Using PBEsol in CP2K 2026.2, the formation energy was calculated for one candidate at a time, to find which of 14 crystals that contain indium reaches -0.9269 eV/atom, within 0.0700 eV/atom. The candidates are listed below together with their mean atomic mass, which was already available.

| candidate | mean atomic mass (u) |
|---|---|
| InSe (rock salt) | 96.9 |
| Ga2In3As5 (C2) | 85.9 |
| MgZnIn3Cd3 (P1) | 96.4 |
| Al3In2P5 (R3m) | 46.5 |
| LiMg2In2Ir3 (P-4m2) | 107.7 |
| AlGaIn2O4 (P312) | 48.8 |
| LiIn2Pt (Heusler) | 107.9 |
| LaInNi2O6 (R3) | 46.7 |
| In5Ag7 (Imm2) | 110.8 |
| GaInSb2 (Cm) | 107.0 |
| NaInO (P4/mmm) | 51.3 |
| NaInTe2 (I4/mcm) | 98.3 |
| In2Ag9Sn (P2/m) | 109.9 |
| LiInTe2 (Imma) | 94.2 |

Among crystals that contain indium, a higher mean atomic mass has mostly gone with a higher formation energy in earlier results, and the search uses this.

A first calculation for LiInTe2 yields a formation energy of -0.4848 eV/atom.

That is too high, so a crystal with a lower mean atomic mass comes next: Ga2In3As5, with a mean atomic mass of 85.9 u. It gives -0.2238 eV/atom.

Contrary to the rule of thumb, Ga2In3As5 took the value further from the target. The mean atomic mass is evidently not the only factor, so the search carries on. Since the value is too high, the next candidate should have a lower mean atomic mass. That is NaInO, at 51.3 u, and it yields -0.9240 eV/atom.

This crystal meets the target of -0.9269 eV/atom and is the one we wanted. The search took three runs.